At which biaxial strain in the (0001) plane does the band gap of CsMgCl3 (P6_3/mmc) reach 6.66 eV, to within 0.01 eV? Calculations with HSE06 in VASP 6.6.1 are used to find out. The calculations use structures that had previously been relaxed with PBE. The choice of settings is limited to -4.5, -3, -1.5 and 0 %, and no further values can be calculated.

We begin at 0 %, which gives 6.48 eV. With the first run already at an end of the range and its value too low, there was just one direction left to go. Moving that way to −3 % gave 6.65 eV. The value lies inside the tolerance, so the search finishes with two runs.